The minimum direct gap of crystals of space group P6_3mc and the search for a specified value

This search examines 13 crystals of space group P6_3mc for a minimum direct gap of 2.943 eV, with a tolerance of 0.100 eV. Each candidate is calculated individually with PBE0, using VASP 6.6.1. Prior to these calculations, all structures were relaxed with PBEsol. The following table gives the known mean atomic mass for every candidate.

| candidate | mean atomic mass (u) |
|---|---|
| CdTe | 120.0 |
| HgS | 116.3 |
| MgS | 28.2 |
| ZnS | 48.7 |
| CdS | 72.2 |
| ZnTe | 96.5 |
| HgZnTe2 | 130.3 |
| MgTe | 76.0 |
| MgHgTe2 | 120.0 |
| NbInC2 | 57.9 |
| LiRuN | 40.7 |
| HgPbTe2 | 165.7 |
| HgCdTe2 | 142.1 |

Since earlier results for crystals of space group P6_3mc show a smaller minimum direct gap mostly where the mean atomic mass is higher, the candidates are chosen with this in view.

The search begins with MgS, which gives 5.278 eV. Since the result is too high, the search moves to a higher mean atomic mass. The candidate HgS, whose mean atomic mass is 116.3 u, gives 1.164 eV. A straight line through the last two results puts the target at a mean atomic mass of about 78.2 u. Of the remaining candidates, MgTe comes closest, at 76.0 u, and gives 3.944 eV. The last two results, joined by a straight line, point to a mean atomic mass of about 90.5 u. Calculation for the nearest remaining candidate, ZnTe with 96.5 u, returns 2.986 eV. Accordingly, this is the crystal sought, and the search is concluded.